We want the density of LiSb2 (Cmcm) to be 5.650 g/cm³, within 0.008 g/cm³. The question is which biaxial strain in the (100) plane gives this. Calculations with PET-OMat-S in UPET 0.3.1 answer it. Only the following settings can be computed: -0.75, 0, +0.75 and +1.5 %.

We start at 0 %. The result is 5.614 g/cm³.

We have a value that is too low. It is known that stretching a crystal usually lowers its density. This points to −0.75 % as the next setting. That run gives 5.654 g/cm³.

That is within the tolerance, and no further run is needed.

The exact target of 5.650 g/cm³ would lie at about −0.675 %, by interpolation between the runs.